**Hunting for a particular formation energy among crystals that contain tantalum**

Calculations with r2SCAN in VASP, made one candidate at a time, are used to find which of 11 crystals that contain tantalum reaches a formation energy of -2.8634 eV/atom, within 0.1000 eV/atom. The mean nearest-neighbour distance of every candidate is known from earlier calculations and is listed here.

\begin{tabular}{lrr}
\hline
candidate & structure & mean nearest-neighbour distance (Å) \\
\hline
Ta2Cu3Ag & P3m1 & 2.68 \\
TaV3B4 & P-1 & 2.02 \\
TaMoN2 & Pmma & 2.19 \\
Ta4V6GaSi & P-3m1 & 2.58 \\
TaNbB2 & P4/mmm & 2.30 \\
TaAgO3 & R-3c & 2.08 \\
TaPtSi & Pnma & 2.47 \\
TaNbC2 & Cm & 2.22 \\
LuTaO4 & P2/c & 1.97 \\
Ta2AlCN2 & Pm & 2.08 \\
Li2TaNbO6 & Pmm2 & 1.88 \\
\hline
\end{tabular}

Looking at earlier results for crystals that contain tantalum, a larger mean nearest-neighbour distance generally comes with a higher formation energy. This trend, limited to crystals that contain tantalum, shapes the search.

For TaPtSi, the first crystal calculated, the formation energy is -0.7494 eV/atom. To bring the value down, the next choice has a smaller mean nearest-neighbour distance: TaV3B4, at 2.02 Å, giving -0.8596 eV/atom. That is too high, so the next candidate should have a smaller mean nearest-neighbour distance: Li2TaNbO6, with 1.88 Å. It gives -2.8058 eV/atom. With that result, the search has found its crystal, after three runs.